**IrO2 (rutile): elastic constant C12 against pressure**

Calculations with PBEsol in VASP are used to find a suitable pressure for IrO2 (rutile). The target is an elastic constant C12 of 317 GPa. The tolerance is 3 GPa. Runs are possible only at the following settings: 0, 3, 6, 9 and 12 GPa.

At 0 GPa, the first run gives 282 GPa. With 3 GPa, the second run gives 299 GPa. It is chosen because the first run, made at the end of the range, gave a value that is too low. Only one side of the range was left to search. A linear estimate from the last two runs puts the target near 6.2 GPa. The closest setting that can be used is 6 GPa. It gives 316 GPa. This value lies within the tolerance. The search is complete after three runs.